Among 10 crystals that contain potassium, the one with a band gap of 6.5 eV is to be found, to within 0.2 eV. The candidates are calculated one at a time in FLEUR with LDA. A different method, PBEsol, had been used to relax the crystal structures before these calculations were made.

The mean atomic mass of each candidate is already known and is listed in the following table.

<table>
<tr><th>candidate</th><th>mean atomic mass (u)</th></tr>
<tr><td>K2AgAs (Cmcm)</td><td>65.25</td></tr>
<tr><td>K2NaScF6 (Fm-3m)</td><td>26.01</td></tr>
<tr><td>KTiCuN2 (P-4m2)</td><td>35.70</td></tr>
<tr><td>KBr (rock salt)</td><td>59.50</td></tr>
<tr><td>KMgF3 (cubic perovskite)</td><td>24.08</td></tr>
<tr><td>K3AgBr4 (Pm-3m)</td><td>68.10</td></tr>
<tr><td>KLiTe2 (P6_3/mmc)</td><td>75.31</td></tr>
<tr><td>K2BaS2 (P-3m1)</td><td>55.93</td></tr>
<tr><td>K3BaSe2I (P4/mmm)</td><td>77.07</td></tr>
<tr><td>K2Ag2TeSe (P4mm)</td><td>83.42</td></tr>
</table>

The choice of candidates can be guided by earlier results for crystals that contain potassium. In those, the band gap was mostly smaller when the mean atomic mass was higher.

A value of 1.1 eV is obtained for K2AgAs, the first candidate. The result lies below the target. For this reason KMgF3 is taken next, as its mean atomic mass is lower (24.08 u). A value of 7.0 eV is obtained. From the last two results, a straight line suggests a mean atomic mass of about 27.57 u. The candidate closest to this is K2NaScF6, with 26.01 u, and a value of 6.6 eV is found. This result lies within the tolerance, and the search among the crystals is stopped here after three runs.